The question is which biaxial strain in the (100) plane brings the mean nearest-neighbour distance of Cu2AgSn (Amm2) to 2.6736 Å within 0.0006 Å. It is answered by runs with PBEsol in Quantum ESPRESSO 7.5. Results can be obtained at -1.5, -0.75, 0, +0.75 and +1.5 % only.

The search begins at 0 %, which gives 2.6846 Å. The result lies above the target. The direction is not yet known from a single run. A second run at +0.75 % gives 2.6784 Å. A straight line through the last two runs reaches the target near +1.33 %. The nearest available setting is +1.5 %, which gives 2.6735 Å. This matches the target of 2.6736 Å within the tolerance. The search stops here.